# Searching among films that contain tantalum for a wanted density of states near the Fermi level

The question here was which of the 13 films that contain tantalum reaches a density of states near the Fermi level of 0.88 states/eV per atom to within 0.05 states/eV per atom. I used PBE in VASP and calculated the candidates one after the other. The following table shows the mean nearest-neighbour distance of the candidates, as known from earlier calculations.

```
candidate       crystal structure                     film  mean nearest-neighbour distance (Å)
TaVN2(11-20)                P-6m2                    7.2 Å                                 2.04
TaSiC2(10-10)              P6_3mc                    5.6 Å                                 1.89
TaNb2C3(001)                 Immm                   14.3 Å                                 2.19
Ti2Ta(11-20)                    –   9 Å, Ta at the surface                                 2.76
TaNbCN(11-20)                P3m1                    4.5 Å                                 2.11
Ta2Nb2CN3(010)                  –   12 Å, C at the surface                                 2.03
TaWMo(010)                   Cmmm                   20.3 Å                                 2.73
ZrTa(0001)                      –   8 Å, Ta at the surface                                 2.82
TaNb3Ru4(010)                Cmmm                   18.0 Å                                 2.66
Ta2NbC3(001)                 Immm                    9.5 Å                                 2.17
Ta2WMo2(010)                   Cm                    4.5 Å                                 2.60
Ta2WSi6(001)                 C222                    6.6 Å                                 2.58
Ta5Fe4Ni6(110)                  –  11 Å, Fe at the surface                                 2.56
```

Since earlier results for films that contain tantalum show that a larger mean nearest-neighbour distance mostly means a higher density of states near the Fermi level, I used the mean nearest-neighbour distance to decide where to look next.

The search started with TaVN2(11-20), whose density of states near the Fermi level turned out to be 0.68 states/eV per atom.

This was too low, so I chose a crystal with a larger mean nearest-neighbour distance next: TaNb2C3(001), whose mean nearest-neighbour distance is 2.19 Å. It gave 0.40 states/eV per atom.

The result for TaNb2C3(001) moved away from the target, against the rule of thumb, so the mean nearest-neighbour distance is clearly not all that matters. I continued the search anyway. To bring the result up, I went to Ta5Fe4Ni6(110), which has a larger mean nearest-neighbour distance (2.56 Å). Its result was 0.90 states/eV per atom.

This crystal is the one I was looking for, so the search ended there.